For Ba2SnO4 (I4/mmm), we look for the biaxial strain in the (001) plane at which the minimum direct gap comes to 6.133 eV, within 0.010 eV. Each run is a calculation with DD-RSH-CAM in VASP 6.6.1. These calculations start from structures that had been relaxed with r2SCAN, not with the method used for the values themselves. Calculations are available only at the following settings: -1.6, -0.8, 0, +0.8 and +1.6 %.

We start at 0 % and obtain 6.077 eV.

The result is too low, but one run says nothing about the direction. A second run at −1.6 % gives 6.207 eV.

If we draw a straight line through the last two results, it meets the target near −0.69 %. We run at −0.8 %, the closest setting available, and obtain 6.140 eV.

The search therefore ends after three runs, since the result is within the tolerance.

For reference, the runs described above are collected in the following table, in the order they were carried out.

| strain (%) | minimum direct gap (eV) |
|---|---|
| 0 | 6.077 |
| −1.6 | 6.207 |
| −0.8 | 6.140 |